Goal: one of 10 films with (100) faces with an electron affinity of 3.8 eV, within 0.1 eV. Candidates are calculated singly with r2SCAN in the unnamed plane-wave code. For the structures, I used the result of a relaxation with PBEsol done before these runs.

For each candidate, the band gap from earlier calculations is:

| candidate | crystal structure | film | band gap (eV) |
|---|---|---|---|
| Li2VAlO4(100) | – | 10 Å, V at the surface | 0.91 |
| GdGa2InO6(100) | – | 13 Å, Gd at the surface | 2.35 |
| HfPtGe2(100) | Pmn2_1 | 3.8 Å | 0.17 |
| RuWO4(100) | P-42_1m | 4.8 Å | 0.39 |
| HfSiO4(100) | Pmn2_1 | 7.5 Å | 4.04 |
| Sr2ZrHfO6(100) | I4/m | 11.5 Å | 4.46 |
| Mg9Zn4Sn2O15(100) | – | 13 Å, Sn at the surface | 0.94 |
| CsAg3S2(100) | C2/m | 14.6 Å | 0.80 |
| AlB2PN2(100) | Imm2 | 5.1 Å | 0.99 |
| Al5As2P3(100) | Imm2 | 5.9 Å | 0.56 |

The choice follows what earlier results show for films with (100) faces, namely that the electron affinity tends to fall as the band gap rises.

First I calculate HfPtGe2(100) and get 4.1 eV. Too high, so I move to a larger band gap and pick Al5As2P3(100) (0.56 eV). The result is 5.1 eV. With Al5As2P3(100) the result went the wrong way, which shows that the band gap is not the only factor. I carry on. With the result too high, the next choice is GdGa2InO6(100), which has a larger band gap (2.35 eV). The calculation gives 3.9 eV. With this crystal the search is complete after three runs.